Selecting among crystals that contain copper by mean nearest-neighbour distance

There are 11 crystals that contain copper to choose from. We look for one with a mean nearest-neighbour distance of 2.72 Å, within 0.03 Å, calculating one candidate at a time with PBEsol in SIESTA 5.4.2. For each candidate, the mean atomic mass is known in advance, as listed below.

| candidate | structure | mean atomic mass (u) |
|---|---|---|
| Mg2CuGeO4 | Cm | 31.1 |
| CuS | C2/c | 47.8 |
| Cs2CuAsI6 | Fm-3m | 116.6 |
| CuO | P4_2/mnm | 39.8 |
| ScZn2CuS4 | I-42m | 45.9 |
| BaSrCuO3 | Imm2 | 56.1 |
| InNiCuPd | Pmmm | 85.9 |
| In2CuSn2 | C2/c | 106.1 |
| AlCuRu | I4mm | 63.9 |
| AlNiCu2 | Heusler | 53.2 |
| ScGaCu2S4 | I-42m | 46.3 |

Among crystals that contain copper, a higher mean atomic mass has mostly gone with a larger mean nearest-neighbour distance in earlier results. The search uses this to choose among the candidates.

The first candidate is Mg2CuGeO4. Its mean nearest-neighbour distance comes out as 2.04 Å. The next candidate, InNiCuPd, has a higher mean atomic mass of 85.9 u, since the last result was too low. It gives 2.66 Å. The result falls short of the target. We therefore turn to In2CuSn2, whose mean atomic mass of 106.1 u is higher. Its value is 2.73 Å. This lies within the tolerance. This crystal is the one that was sought.